### Search for a prescribed effective hole mass among crystals that contain boron

Which of 10 crystals that contain boron has an effective hole mass of 0.17 mₑ, within 0.04 mₑ? We calculate the effective hole mass one candidate at a time with PBE in SIESTA. Earlier calculations give the band gap of each candidate:

| candidate | band gap (eV) |
|---|---|
| ZrZnB2O6 (R-3) | 4.03 |
| Al2BAsP2 (Imm2) | 1.05 |
| AlB5Sb6 (Cm) | 0.36 |
| B3P2N (Cmc2_1) | 1.76 |
| Al2GaBAs4 (P-42m) | 0.59 |
| Sc4InB2N7 (Cm) | 0.89 |
| ScBN2 (Pna2_1) | 1.80 |
| ScB5N6 (P3m1) | 0.93 |
| YGa2B3N6 (P3m1) | 0.97 |
| ScGaB2N4 (P-42m) | 2.35 |

For crystals that contain boron, earlier results link a larger band gap mostly to a larger effective hole mass. This guides the selection.

We start with B3P2N, whose effective hole mass comes out as 0.56 mₑ.

The result exceeds the target. Next is Sc4InB2N7, with a smaller band gap of 0.89 eV, which yields 0.62 mₑ.

Contrary to the rule of thumb, Sc4InB2N7 moved the result away from the target. The band gap alone does not decide, and the search goes on. Since the value lies above the target, we turn to AlB5Sb6, whose band gap is smaller at 0.36 eV. It gives 0.21 mₑ.

This is the crystal sought, found after three runs.